Tuning the pressure to reach a chosen density for Al4GaAsP4 (R3m)

Task: find the pressure that gave Al4GaAsP4 (R3m) a density of 3.13 g/cm³, to within 0.01 g/cm³. The calculations were done with PBEsol in the unnamed plane-wave code. Calculations were limited to the settings 0, 2, 4, 6 and 8 GPa.

We began at 0 GPa and obtained 3.00 g/cm³. Given a value that was too low, and given that pressure raises the density, the search moved to 2 GPa. The calculation returned 3.07 g/cm³. Treating the last two results as lying on a straight line gave an estimate of about 3.7 GPa, so the next run was made at 4 GPa, yielding 3.13 g/cm³. The result was close enough to 3.13 g/cm³, within the tolerance, and the search stopped here.